At which biaxial strain in the (10-10) plane does the density of MgCdS2 (P3m1) come to 3.41 g/cm³, within 0.01 g/cm³? I tried to answer this with r2SCAN calculations in the unnamed code. Only the following settings could be computed: -1, 0, +1 and +2 %.

My first run, at 0 %, gives 3.47 g/cm³.

So far the value was too high. It is well established that stretching a crystal usually lowers its density, so the next setting to try was +2 %, and it gave 3.41 g/cm³.

Since this is within the tolerance, there was no need for another run.